**Biaxial strain in the (001) plane needed to reach a target Fermi velocity in InCo2Ni (I4/mmm)**

We look for the biaxial strain in the (001) plane at which the Fermi velocity of InCo2Ni (I4/mmm) equals 3.811 ×10⁵ m/s, allowing a tolerance of 0.020 ×10⁵ m/s. The answer comes from calculations with r2SCAN in VASP. The crystal structures were relaxed beforehand with PBE, a different method from the one used for the values here. The data set covers the settings -1.2, 0, +1.2 and +2.4 % and no others.

The first run, at 0 %, gives 3.681 ×10⁵ m/s. The value is below the target. One run alone does not show the direction, so we try -1.2 % next and obtain 3.800 ×10⁵ m/s. That result is close enough to the target of 3.811 ×10⁵ m/s, and no further runs are needed.